TiBr2 (single layer): setting the electron affinity by changing the strain along a shortest lattice vector under uniaxial stress

For TiBr2 (single layer), the strain along a shortest lattice vector under uniaxial stress is changed until the electron affinity is 4.329 eV, within 0.005 eV. All runs are done with r2SCAN+rVV10 in VASP. Only the values -1.2, 0, +1.2 and +2.4 % can be sampled in the calculations.

At 0 %, the first run gives 4.260 eV. This is too low. One run does not show which way to go, so a second run is made at +1.2 %. It gives 4.293 eV. A straight line through the last two runs reaches the target at about +2.5 %. The nearest available setting is +2.4 %, which gives 4.328 eV. This meets the target of 4.329 eV within the tolerance. The search ends.